For TaSnS4 (single layer), I searched for the biaxial strain in its plane that gives a film height of 2.83 Å within 0.01 Å, using LDA in VASP. There are no runs outside -1.2, 0, +1.2 and +2.4 %, so intermediate settings cannot be checked.

First run, at +2.4 %: 2.79 Å.

Result of the first run is too low, and it was taken at the outermost setting. The search therefore continues on the only side left, with +1.2 %, giving 2.84 Å.

The target was 2.83 Å, and this result is within the tolerance, which ends the search.